We search 9 crystals of four elements for a formation energy of -2.7639 eV/atom, allowing 0.0900 eV/atom either way. One candidate at a time, the formation energy is calculated with PBEsol in VASP.

Here are the values of volume per atom for the candidates, known from earlier calculations.

| candidate | volume per atom (Å³) |
|---|---|
| Pd2TeSeS2 (P2_1) | 20.6 |
| Ti2WSiO8 (Pm) | 9.9 |
| YBiSeO2 (Cmcm) | 17.6 |
| Pb4Te2SeS (Pmmm) | 30.5 |
| Mg4WSiO8 (P3m1) | 11.1 |
| Cs2NaMnF6 (Fm-3m) | 16.3 |
| CsRbSCl6 (P4_2/mmc) | 27.8 |
| LaLuIn2O6 (R32) | 13.5 |
| ScPb2PS6 (Fm-3m) | 20.5 |

Among crystals of four elements, a larger volume per atom usually goes with a higher formation energy, according to earlier results. This helps us decide which candidate to try next. We begin with Pd2TeSeS2, which gives -0.2826 eV/atom. Too high. The next candidate should have a smaller volume per atom, so we pick Ti2WSiO8, with 9.9 Å³, and get -2.7247 eV/atom. That makes this crystal the one we wanted, and the search is done.